For Sc3Al3Ga2P8 (Cmm2), I determine with LDA calculations in CP2K the biaxial strain in the (001) plane at which the minimum direct gap comes to 0.67 eV within 0.01 eV. The structures used here had been relaxed beforehand with r2SCAN, a different method. Calculations were feasible at -1.6, -0.8, 0, +0.8 and +1.6 % and at no other setting.

A first calculation at 0 % results in 0.72 eV. The value lies above the target. With only one point I cannot tell the direction, so I try -0.8 % next and obtain 0.67 eV. This is close enough to 0.67 eV to meet the tolerance, and I stopped there.